Which of 10 crystals of space group I4/mmm has a Fermi velocity of 10.982 ×10⁵ m/s, within 0.300 ×10⁵ m/s? The Fermi velocity is calculated with rSCAN in VASP 6.6.1, one candidate at a time. The crystal structures had been relaxed with PBE before these calculations.

Known values of the mean atomic mass for the candidates are listed here.

| candidate | mean atomic mass (u) |
|---|---|
| VNi2 | 56.11 |
| MnCo2Ni | 57.87 |
| FePd3 | 93.78 |
| TaNi2 | 99.45 |
| In | 114.82 |
| AlCo2Ni | 50.89 |
| Co2NiPt | 92.91 |
| Pt2Si | 139.41 |
| Ni2W | 100.41 |
| InCo2Ni | 72.84 |

Earlier results for crystals of space group I4/mmm show that those with a higher mean atomic mass mostly have a higher Fermi velocity. This guides the choice of the next candidate.

First comes FePd3, whose Fermi velocity is 3.760 ×10⁵ m/s.

Below the target: the next choice is Pt2Si, with a higher mean atomic mass of 139.41 u, giving 11.082 ×10⁵ m/s.

This is the crystal sought. It was found after two runs.